# Identifying a crystal with the required formation energy among crystals with the spinel structure

This section describes a search among 12 crystals with the spinel structure for one whose formation energy equals −1.540 eV/atom, within 0.080 eV/atom. Each candidate is calculated individually with PBEsol in VASP 6.6.1.

For all candidates, the mean nearest-neighbour distance has already been calculated. The values are collected below.

| candidate | mean nearest-neighbour distance (Å) |
|---|---|
| Mn2ZnS4 | 2.290 |
| CaCr2O4 | 2.029 |
| GeFe2O4 | 1.875 |
| GaFe2O4 | 1.920 |
| MgAl2O4 | 1.926 |
| Cr2AgTe4 | 2.683 |
| MgAl2S4 | 2.412 |
| ZnCr2S4 | 2.332 |
| CuRh2Se4 | 2.403 |
| Ti2FeO4 | 1.969 |
| MgAl2Se4 | 2.547 |
| Hf2SiN4 | 1.922 |

The selection of candidates is guided by earlier results for crystals with the spinel structure, in which a larger mean nearest-neighbour distance mostly goes with a higher formation energy.

Ti2FeO4 is taken as the first candidate. The calculated formation energy is −2.440 eV/atom. This is too low, so a crystal with a larger mean nearest-neighbour distance is chosen next: Mn2ZnS4, with a mean nearest-neighbour distance of 2.290 Å. It gives −0.655 eV/atom. From the last two results, a linear estimate indicates a mean nearest-neighbour distance of approximately 2.131 Å. The next candidate is therefore CaCr2O4 (2.029 Å), with the result −2.307 eV/atom. After three runs, the workflow stops with no result in the required range. The selection rule, applied to the values computed so far, indicates a mean nearest-neighbour distance between 2.029 Å and 2.290 Å for the wanted crystal. None of the candidates not yet computed lies in this range. The value closest to it is −2.307 eV/atom, obtained for CaCr2O4.